The task was to set the biaxial strain in the (010) plane so that Cu8SbAs3 (Amm2) had a mean nearest-neighbour distance of 2.5206 Å, within 0.0020 Å. Calculations with PBE in VASP answered it. The available settings were -1, -0.5, 0, +0.5 and +1 %. No others could be used.

A first run at 0 % came out at 2.5139 Å.

So far the result was too low. It is known that stretching a crystal usually moves its atoms apart. That pointed to +0.5 % as the next setting. The run gave 2.5213 Å. The target was 2.5206 Å, and this result fell within the tolerance. The search ended.